The question is which strain along [100] under uniaxial stress gives WMoN2 (Imm2) a density of 12.84 g/cm³, within a tolerance of 0.01 g/cm³. Each step is a calculation with PET-OMAD-S, carried out in UPET. Runs are available at -2, -1, 0, +1 and +2 % and at no other settings.

The first run, at 0 %, gives 12.79 g/cm³. It is known that stretching a crystal usually lowers its density. Since the value found so far is too low, the search shifts accordingly to −2 %, where the result is 12.90 g/cm³.

A linear estimate from the last two runs points to roughly −0.9 %, so the next run uses the nearest available setting, −1 %, and yields 12.84 g/cm³. The result sits close enough to the target to count as a hit, and the search finishes after three runs.